### Selection by longitudinal speed of sound within crystals that contain tin

The task is to identify, among 13 crystals that contain tin, one with a longitudinal speed of sound of 3.1 km/s within 0.1 km/s. Calculations with MACE-MPA-0 in MACE are carried out for one candidate at a time.

Earlier calculations give the following values of the mean nearest-neighbour distance for the candidates.

```
candidate,structure,mean nearest-neighbour distance (Å)
Ni3Ag3Sn2,P-6m2,2.768
Ni2SnBi,P-6m2,2.599
LiSn2SbO6,R3,2.092
SnPb4Se5,I4/mmm,3.073
Zn2SiSnO6,R-3,1.946
SnPb3O6,R-3,2.211
Cu2HgSnSe2S2,Fmm2,2.413
Li8ZrSnO8,Amm2,1.981
Si6Ge2SnC3,Cm,2.046
Na2SnBi5,I4/mmm,3.485
NbSn3S8,R-3m,2.546
CdSnAs2,R-3m,2.849
Ba2RuSnO6,Fm-3m,2.228
```

For crystals that contain tin, a larger mean nearest-neighbour distance has mostly been accompanied by a lower longitudinal speed of sound in earlier results. This relation is used to direct the search.

The search started from Cu2HgSnSe2S2, for which the calculated longitudinal speed of sound is 3.6 km/s. The last result is too high, so a crystal with a larger mean nearest-neighbour distance was taken next: NbSn3S8, with a mean nearest-neighbour distance of 2.546 Å. It gave 4.1 km/s. Against expectation, the value for NbSn3S8 lies further from the target, so the mean nearest-neighbour distance cannot account for everything. The search is continued nonetheless. Because the result is too high, a candidate with a larger mean nearest-neighbour distance followed, namely Ni3Ag3Sn2 with 2.768 Å. The calculated value is 3.9 km/s. As the value is too high, the search moved to a larger mean nearest-neighbour distance, taking SnPb4Se5 (3.073 Å). The outcome was 3.1 km/s. This crystal is therefore the one sought, and the search is concluded after four runs.